For a set of 15 crystals of two elements, a candidate with a shear modulus of 32.36 GPa, within 5.00 GPa, was sought. The calculations were performed with UPET and PET-MAD-S 1.6+D3(BJ), one candidate at a time. The mean nearest-neighbour distance of each candidate, as known from earlier calculations, is listed in the following table.

| candidate | structure | mean nearest-neighbour distance (Å) |
|---|---|---|
| GeC | P6_3mc | 1.971 |
| CaF2 | fluorite | 2.352 |
| BP | R-3m | 1.862 |
| FeP2 | Pnnm | 2.228 |
| TiS3 | P2_1/m | 2.239 |
| MgBr2 | R-3m | 2.668 |
| ZrO2 | P4_2/nmc | 2.070 |
| GaP | zinc blende | 2.347 |
| ZnO | wurtzite | 1.963 |
| AsP5 | Cm | 2.242 |
| InAs | wurtzite | 2.629 |
| TaAs | I4_1md | 2.599 |
| SbP5 | Cm | 2.276 |
| HgS | P3_221 | 2.386 |
| ZnTe | P6_222 | 2.675 |

Earlier results for crystals of two elements show that those with a larger mean nearest-neighbour distance mostly have a lower shear modulus. This trend was used to guide the choice of candidates.

1. The first candidate was GeC, for which a shear modulus of 151.08 GPa was obtained.
2. The value being above the target, the next candidate was TaAs, which has a larger mean nearest-neighbour distance (2.599 Å). It gave 99.62 GPa.
3. A crystal with a larger mean nearest-neighbour distance was required, since the result was too high. For ZnTe, with 2.675 Å, the calculation yielded 31.32 GPa.

Agreement within the tolerance was thereby obtained, and the search among the crystals was ended after three runs.